We look for a crystal among 8 crystals that contain nitrogen with an effective hole mass of 1.74 mₑ. A result within 0.06 mₑ counts. Each candidate is calculated on its own with r2SCAN in VASP. Earlier calculations give the band gap for each candidate. They are listed in the table below.

| candidate | structure | band gap (eV) |
|---|---|---|
| Ga6AsN5 | P31m | 1.401 |
| Y2Sc2AlN5 | C2/m | 0.700 |
| YSc2AlN4 | Cmmm | 0.585 |
| Hf3N4 | Fd-3m | 1.309 |
| Zn4PC4N7 | P1 | 2.971 |
| Sc4InBN6 | P3m1 | 1.098 |
| BaSr2Si6N2O12 | P-3 | 5.385 |
| TaNbN2 | Pc | 0.630 |

Among crystals that contain nitrogen, a larger band gap mostly goes with a larger effective hole mass. This is known from earlier results. It guided my choice.

First we calculate YSc2AlN4. It gives 0.39 mₑ. That value is too low. We move to a larger band gap and take BaSr2Si6N2O12, whose band gap is 5.385 eV. The result is 2.19 mₑ. Since the result is too high, we look for a smaller band gap. Zn4PC4N7 has 2.971 eV. Its result is 1.77 mₑ. It meets the target within the tolerance. The search needed three runs to find this crystal.